### Which of the crystals of three elements has the required density of states near the Fermi level

We seek, among 8 crystals of three elements, a crystal whose density of states near the Fermi level is 0.251 states/eV per atom to within 0.010 states/eV per atom. Each candidate is calculated in turn using RPBE+D3 in GPAW. Structural relaxation was carried out separately, with PBE, prior to these calculations.

Known values of the mean atomic mass for the candidates are as follows.

```
candidate  structure  mean atomic mass (u)
Na2InSn     P6_3/mmc                  69.9
Na2AgSn     P6_3/mmc                  68.1
GaInBi2          R3m                 150.6
BaAu4Bi2        R-3m                 191.9
BaAu4P2         R-3m                 141.0
Ga2SbP          R-3m                  73.0
BaAu4Sb2        R-3m                 167.0
KLaSi4          Pmmm                  48.4
```

Earlier results for crystals of three elements show that those with a higher mean atomic mass mostly have a lower density of states near the Fermi level. This guides the choice of the next candidate.

The first candidate is Na2InSn. Its density of states near the Fermi level comes out as 0.515 states/eV per atom. The result exceeds the target. We therefore choose BaAu4Sb2, whose mean atomic mass is higher (167.0 u), and obtain 0.248 states/eV per atom. The condition is satisfied, and the search is complete after two runs.